**Biaxial strain in the (0001) plane as a route to a target mean nearest-neighbour distance in ScTe (NiAs type)**

The question is at which biaxial strain in the (0001) plane the mean nearest-neighbour distance of ScTe (NiAs type) reaches 2.9193 Å, within 0.0010 Å. Calculations with AM05 in VASP answer it. Calculations are available only at 0, +1, +2 and +3 %, so the answer must be chosen from these settings.

At 0 %, the starting point, the result is 2.9112 Å. The value so far is too low. Since stretching a crystal usually moves its atoms apart, the next run uses +2 %, which gives 2.9261 Å. A linear estimate places the target at about +1.1 %. At +1 %, the nearest available setting, the result is 2.9190 Å. With this result inside the tolerance, the search stops.